Screening crystals that contain lutetium for a specified band gap

Target: a band gap of 1.8 eV ± 0.2 eV. Candidates: 11 crystals that contain lutetium. Method: rSCAN, VASP 6.6.1, one candidate per run. The crystal structures had been relaxed beforehand with PBE.

Already available for all candidates is the mean atomic mass, tabulated below.

```
candidate  structure  mean atomic mass (u)
LuY3O6            R3                 53.77
LuBiO3        I4/mcm                 86.39
LuFeBi2O6         R3                 74.48
LaLuAl2O6      P-3m1                 46.38
LaLuY2O6          Cm                 58.77
LuAlO3        I4/mcm                 49.99
LuNbO4         P-4m2                 55.31
LaLuAl2O6       Imm2                 46.38
LuMn2Sb2       P-3m1                105.67
LuTaN2F2       P-4m2                 70.32
La2LuYO6        P3m1                 63.77
```

For crystals that contain lutetium, previous results show that the band gap is mostly smaller where the mean atomic mass is higher. The next candidate is chosen with this in mind.

First to be calculated is LaLuAl2O6 (Imm2), with 5.1 eV. Too high. Moving to a higher mean atomic mass, the search takes LuFeBi2O6, whose mean atomic mass is 74.48 u, and obtains 1.9 eV. This crystal is therefore the one sought, and no further candidates are examined.